To pin down the strain along [11-20] under uniaxial stress at which YScGaN3 (P3m1) had a volume per atom of 11.697 Å³, within 0.006 Å³, a series of PBEsol runs was made in VASP. Only a fixed set of settings was available for the simulations: -1, 0, +1 and +2 %.

The initial run was made at 0 % and gave 11.599 Å³. With the current value too low, the search drew on a basic fact: stretching a crystal usually gives it more volume. Following it, the next run was made at +2 % and gave 11.694 Å³. The value was within the tolerance of the target, which ended the search after two runs.